The aim was to identify the biaxial strain in the (0001) plane at which Sb2Te2S (R3m) has a minimum direct gap of 0.602 eV, within 0.007 eV. To this end, HSE06@PBE calculations were carried out with GPAW. All calculations were performed on geometries previously relaxed with PBE+D3(BJ). The available settings are restricted to -0.5, 0, +0.5 and +1 %.

The search was started at 0 %, where 0.645 eV was found. The first result is above the target, so a second point at +0.5 % was calculated to find the direction of change. A value of 0.599 eV was obtained. The target of 0.602 eV is thus met within the tolerance, and the search was concluded after two runs. Interpolation between the runs places a value of exactly 0.602 eV at about +0.467 %.